This study searches for the biaxial strain in the (0001) plane that brings the density of Ti4CN3 (R-3m) to 5.34 g/cm³, to within 0.01 g/cm³, using PBEsol calculations in VASP 6.6.1. Runs can be performed at -0.75, 0, +0.75 and +1.5 %, and at no settings in between.

A first calculation at 0 % returns 5.39 g/cm³. At this point the result is too high. It is known that stretching a crystal usually lowers its density. This points the search toward +0.75 %, where the value is 5.34 g/cm³. The value is close enough to the target, and the search ends after two runs.